The aim was to find which of 8 crystals that contain scandium had a minimum direct gap of 0.84 eV, within 0.02 eV. The minimum direct gap was calculated with LDA in GPAW for one candidate at a time. These calculations were performed on structures relaxed in advance with rVV10. The following table gives the mean atomic mass of each candidate, which was known before the search began.

```
candidate    structure  mean atomic mass (u)
Sc2Ge2Te5        P-3m1                    97
ScGeSnSbSe5       P3m1                    84
ScPbAsI2         P-6m2                   116
ScGe2SbS5         P3m1                    52
Sc2Ge2O5         P-3m1                    35
Sc3GeSbS7         P3m1                    46
ScGe2SbTe5        P3m1                   106
Sc4GeTe7         P-3m1                    95
```

In earlier results for crystals that contain scandium, crystals whose mean atomic mass was higher mostly had a smaller minimum direct gap. Candidates were chosen with this in mind. The search began with Sc2Ge2O5, which gave a minimum direct gap of 1.09 eV. To lower the result, a candidate with a higher mean atomic mass was selected, namely ScGe2SbS5 (52 u). It gave 0.84 eV. This result identified the crystal that had been sought, after two runs.